Target: a bulk modulus of 259 GPa for MnFe2Si (Heusler), within 2 GPa. The setting varied is share of Si replaced by Ge, and the bulk modulus is calculated with PET-OMat-S using UPET. Only the following settings can be checked: 0, 33.3, 66.7 and 100 %.

Starting at 0 % yields 272 GPa.

Run one was made at the end of the range and returned too high a value. That leaves settings on one side only. 33.3 % comes next and gives 260 GPa.

The result meets the target (259 GPa) within tolerance. Search complete.